To find the pressure that brings the density of Ti2CN (P4/mmm) to 5.449 g/cm³ (within 0.007 g/cm³), I ran a series of GFN1-xTB calculations with tblite. Only the following settings are available for the runs: 0, 2, 4, 6 and 8 GPa.

Starting at 6 GPa, the run gives 5.427 g/cm³.

The value so far is too low. Since pressure raises the density, the next setting to try is 8 GPa, and that gives 5.464 g/cm³.

This is a case where the available settings are simply too coarse. The results for the neighbours 6 GPa and 8 GPa bracket 5.449 g/cm³, but neither is within tolerance. The nearest is 8 GPa, at 5.464 g/cm³. A straight-line interpolation between the two suggests about 7.2 GPa.